The question is this. At which biaxial strain in the (11-20) plane does the density of ScInCu2O4 (P-3m1) reach 5.327 g/cm³, within 0.007 g/cm³? Calculations with PBE in VASP 6.6.1 will answer it. The choice of setting is limited. A run can be made at -0.75, 0, +0.75 and +1.5 % only.

The search starts at −0.75 %, which gives 5.370 g/cm³.

The current value is too high. We recall that stretching a crystal usually lowers its density. This points to 0 % as the next setting, and the calculation gives 5.327 g/cm³. This is within the tolerance. No further run is needed.